# Searching crystals that contain hafnium for a target mean nearest-neighbour distance

The question here is which of 13 crystals that contain hafnium has a mean nearest-neighbour distance of 2.824 Å, within 0.010 Å, with the mean nearest-neighbour distance calculated for one candidate at a time at the r2SCAN level in the unnamed code.

The following table records the mean atomic mass, already known for every candidate.

| candidate | structure | mean atomic mass (u) |
|---|---|---|
| HfNb2N3 | C2/m | 67.7 |
| SrHfTiPbO6 | I-4 | 61.7 |
| HfW2N3 | I4/mmm | 98.0 |
| HfTiWC3 | P3m1 | 74.4 |
| ZrHf2TiC2N2 | P4/mmm | 68.5 |
| HfTiO4 | P-42_1m | 48.4 |
| HfMo2 | cubic Laves | 123.5 |
| HfNb3O8 | Immm | 48.8 |
| HfSiGe2O8 | Pmmm | 40.0 |
| Hf2Ti2NbC5 | Imm2 | 60.6 |
| SrHfGa2O6 | Imm2 | 50.2 |
| Hf2TaNbC4 | C2/m | 84.9 |
| KScHf2O6 | I-42m | 53.7 |

Earlier results for crystals that contain hafnium show that those with a higher mean atomic mass mostly have a larger mean nearest-neighbour distance, and this trend guided the choice of candidates. The first candidate is Hf2TaNbC4, whose mean nearest-neighbour distance comes out as 2.258 Å. Because the last value is too low, HfMo2 is chosen next for its higher mean atomic mass of 123.5 u, yielding 2.823 Å. This crystal is therefore the one that was sought, and the search ended there.